# A screen of crystals of space group I4mm by elastic constant C44

The question here is which of 11 crystals of space group I4mm reaches an elastic constant C44 of 94.59 GPa, give or take 1.00 GPa. We calculated the elastic constant C44 one candidate at a time, using EAM in LAMMPS 22 Jul 2025.

We start from the mean nearest-neighbour distances of the candidates, which were calculated before:

```
candidate  mean nearest-neighbour distance (Å)
Fe2Co2Ni3                               2.5014
CoNi2Pd2                                2.5743
FeCoPd                                  2.5310
Fe2Co2Pd3                               2.5545
FeNi3Pt                                 2.4726
CoNiPt                                  2.4985
CoNiPd                                  2.5322
AlCuAg                                  2.7146
Fe2CoPd2                                2.4964
Fe2CoNi2                                2.5006
CoPdPt                                  2.6096
```

Our choice was guided by earlier results for crystals of space group I4mm, where those with a larger mean nearest-neighbour distance mostly have a lower elastic constant C44. For Fe2CoPd2, our first candidate, we get an elastic constant C44 of 100.88 GPa. This is higher than we want, so we went to FeCoPd, whose mean nearest-neighbour distance of 2.5310 Å is larger. We get 94.87 GPa. This crystal fits the target of 94.59 GPa, and the search ends after two runs.